Target: minimum direct gap of SrC2 (I4/mmm) equal to 1.87 eV, tolerance 0.04 eV. Variable: thickness of a film with (110) faces. Method: PBEsol. Program: CP2K. Runs are available only at the following settings: 5.8, 8.7, 11.6 and 14.6 Å.

The first run is made at 5.8 Å and gives 2.48 eV. First run: boundary setting, value too high. Consequently only one direction is open. The next run, with 11.6 Å, returns 1.86 eV. This meets the target within the tolerance, which concludes the search.